## Ga2PN (P4/mmm): biaxial strain in the (001) plane needed for a chosen density

For Ga2PN (P4/mmm), the biaxial strain in the (001) plane is varied until the density is 5.83 g/cm³ within 0.02 g/cm³. Each run is an r2SCAN calculation in the unnamed code. Calculations are available at -2.4, -1.2, 0, +1.2 and +2.4 % and at no other settings.

The first run, at +2.4 %, gives 5.56 g/cm³.

Next run: 0 %, chosen because the value is too low and stretching a crystal usually lowers its density. It gives 5.75 g/cm³.

Following a straight line through the last two runs, about −1.0 % should hit the target. At −1.2 %, the nearest setting available, the result is 5.84 g/cm³.

Close enough to 5.83 g/cm³, and the search stops here.